The strain along [100] under uniaxial stress at which GaAl3N4 (Pm) reaches a given minimum direct gap

Using WC in SIESTA, we look for the strain along [100] under uniaxial stress that gives GaAl3N4 (Pm) a minimum direct gap of 3.362 eV, within 0.020 eV. The crystal structures had been relaxed beforehand with another method, PBEsol. For this question the available settings are 0, +1.2, +2.4 and +3.6 %, and the answer must be drawn from among them.

A first calculation at 0 % yields 3.578 eV. A value that is too high at the very edge of the range leaves only one side to search. Of the settings on that side, +1.2 % comes next. It gives 3.496 eV. A straight line through the last two points meets the target at about +3.2 %. The nearest available setting, +3.6 %, yields 3.310 eV. Drawing a straight line through the last two results, we expect the target at about +2.9 %. The closest setting we can use is +2.4 %. It gives 3.407 eV. Between the results for +2.4 % and +3.6 %, which are neighbours among the available settings, lies the target of 3.362 eV. Neither result falls within the tolerance, so no setting satisfies the search. The nearer is +2.4 %, giving 3.407 eV, and a straight line between the two results would reach the target at about +3.0 %.